Problem: which of 11 crystals that contain zirconium has a Debye temperature of 362 K, within 10 K? The Debye temperature is calculated with PET-OMat-S in UPET, one candidate at a time.

Previous calculations provide the mean nearest-neighbour distance of all candidates. They are collected in the following table.

| candidate | mean nearest-neighbour distance (Å) |
|---|---|
| ZrAg (R-3m) | 3.019 |
| Zr3TaN4 (R-3m) | 2.260 |
| Mg2ZrVS6 (R3) | 2.445 |
| ZrVC2 (P4/mmm) | 2.210 |
| Zr3HfAl2C2 (P3m1) | 2.475 |
| ZrNb3N4 (Pmm2) | 2.230 |
| ZrAl3 (Cu3Au type) | 2.905 |
| Zr3Hf2C5 (R-3m) | 2.338 |
| Zr3Si3N8 (R3) | 1.813 |
| ZrHf2C2N (P2/m) | 2.296 |
| ZrHf3N4 (I4/mmm) | 2.260 |

In earlier results for crystals that contain zirconium, the mean nearest-neighbour distance and the Debye temperature mostly move in opposite directions: a larger mean nearest-neighbour distance, a lower Debye temperature. This trend guides the search among the candidates.

For ZrAg, the first candidate, the calculated Debye temperature is 182 K. To raise the result, Mg2ZrVS6 is taken next, with a smaller mean nearest-neighbour distance of 2.445 Å. It gives 360 K. The tolerance is met, and the search ends with this crystal.